# Volume per atom of TaAlO4 (Pbcn) as a function of biaxial strain in the (010) plane

Calculations with MACE at the MACE-MPA-0 level are used to find the biaxial strain in the (010) plane at which TaAlO4 (Pbcn) has a volume per atom of 10.52 Å³ ± 0.02 Å³. Runs exist for -1.6, -0.8, 0, +0.8 and +1.6 % only. Other settings are not covered.

Starting value: 10.14 Å³ at −1.6 %.

The current value is too low. Since stretching a crystal usually gives it more volume, the next setting is 0 %, which gives 10.33 Å³.

From the last two points, a straight line predicts the target at about +1.60 %. Running at +1.6 %, the nearest available value, gives 10.53 Å³.

This is within the tolerance, and the search ends.